# The band gap of crystals that contain zinc: a screening study

Here the question is which of 8 crystals that contain zinc reaches a band gap of 0.965 eV, give or take 0.090 eV. The band gap is computed for one candidate at a time, with RS-DDH in VASP. The crystal structures used here had been relaxed beforehand with r2SCAN. Each candidate is listed with its mean atomic mass, which is known beforehand.

```
candidate         mean atomic mass (u)
ZnCdSeS (Pmm2)                      72
ZnGeN2 (Pna2_1)                     42
Zn3TeS2 (I-4m2)                     65
MgZn5Te6 (Pmm2)                     93
Mg3Zn2O5 (Immm)                     28
MgZn5Se6 (Pmm2)                     69
ZnCdHgSe3 (Imm2)                   103
ZnCdHgTe3 (Imm2)                   127
```

The choice is guided by earlier results for crystals that contain zinc, in which a higher mean atomic mass mostly goes with a smaller band gap.

First, Zn3TeS2 is calculated, with a result of 2.157 eV.

The result is too high. Going to a higher mean atomic mass leads us to MgZn5Te6 (mean atomic mass 93 u), with a result of 2.289 eV.

Contrary to the rule of thumb, MgZn5Te6 takes us away from the target. More than the mean atomic mass is at play, so the search continues. Because the last result is too high, the next choice is ZnCdHgTe3, a crystal with a higher mean atomic mass (127 u). It gives 0.916 eV.

This matches the target of 0.965 eV within the tolerance, so this crystal is the one we were looking for, found after three runs.